Screening crystals of space group C2/m by formation energy

Which of 12 crystals of space group C2/m reaches a formation energy of -0.926 eV/atom, within 0.090 eV/atom, is settled by calculation. With SevenNet-l3i5 in SevenNet, the candidates are treated one at a time.

The table below lists the mean nearest-neighbour distance of each candidate, as known from earlier calculations.

| candidate | mean nearest-neighbour distance (Å) |
|---|---|
| ScTaPb2S6 | 2.5589 |
| Zr2Ta2ReW | 2.8647 |
| Au2PdPt12 | 2.8048 |
| TiO2 | 1.8661 |
| Li2P3 | 2.2807 |
| Hf2NbVN4 | 2.1627 |
| Lu2Pb2O7 | 2.1054 |
| Sr2NbSnO6 | 2.1633 |
| Mg2Cu3O5 | 1.9897 |
| SrZrCo4Ge4 | 2.4516 |
| Cs4AgF5 | 2.5981 |
| Lu2C2O7 | 1.5334 |

Earlier results for crystals of space group C2/m show that those with a larger mean nearest-neighbour distance mostly have a higher formation energy. This guides the choice of the next candidate.

The search starts with Lu2Pb2O7. Its formation energy is -2.029 eV/atom.

The value falls short, so we pick ScTaPb2S6, whose mean nearest-neighbour distance is larger at 2.5589 Å. It yields -0.963 eV/atom.

The result meets the target of -0.926 eV/atom within the tolerance, and this crystal is the one sought.